**Band gap of sheets that contain bismuth: search for a target value**

Calculations with LDA in Quantum ESPRESSO determine the band gap of 8 sheets that contain bismuth, one at a time, until one comes to 0.61 eV, within 0.03 eV. Earlier calculations provide the mean nearest-neighbour distance of all candidates. They are listed here.

```
candidate           form  mean nearest-neighbour distance (Å)
BiSbSe3     single layer                               2.8249
Bi2Se3      single layer                               2.8645
NbBiSe4     single layer                               2.6112
Bi2Te3          2 layers                               3.0661
TaBiSe4     single layer                               2.6018
GeBiSbS4    single layer                               2.6390
TaNbBi2Se8  single layer                               2.6032
Bi2S3       single layer                               2.7483
```

The choice among sheets that contain bismuth is guided by earlier results. Within sheets that contain bismuth, a larger mean nearest-neighbour distance mostly comes with a larger band gap. A first calculation for NbBiSe4 yields 0.00 eV. The target lies above this value, so Bi2Se3, at a larger mean nearest-neighbour distance of 2.8645 Å, is calculated next: 0.81 eV. Linear estimation places the target at a mean nearest-neighbour distance near 2.8020 Å. Among the candidates left, BiSbSe3 lies nearest, at 2.8249 Å, and its result is 0.59 eV. The target is met by BiSbSe3, at 0.59 eV, after three runs.